Among 8 crystals of three elements, one with an effective electron mass of 0.20 mₑ within 0.01 mₑ is sought. The calculations use LDA in Elk, one candidate at a time. The crystal structures used here had been relaxed beforehand with r2SCAN. Earlier calculations already provide minimum direct gap for all candidates, summarised in this table.

```
candidate              minimum direct gap (eV)
YGaN2 (P-4m2)                            1.662
Th2SeN2 (I4/mmm)                         1.777
Al3InN4 (Pm-3m)                          3.173
TaGaPt (half-Heusler)                    0.921
ScAlN2 (P4/mmm)                          0.580
TaAlPt (half-Heusler)                    0.502
TaInPt (half-Heusler)                    0.940
Al3SbAs2 (P3m1)                          0.545
```

For crystals of three elements, earlier results indicate that effective electron mass is mostly larger where minimum direct gap is larger. The search uses this to pick candidates. A first calculation on Al3SbAs2 yields 0.09 mₑ. Too low. Next is Th2SeN2, whose minimum direct gap of 1.777 eV is larger, with a result of 0.31 mₑ. Next, TaInPt is chosen, since its minimum direct gap of 0.940 eV lies nearest to the 1.161 eV given by a straight line through the last two results. It gives 0.20 mₑ. Being within the tolerance, this crystal concludes the search.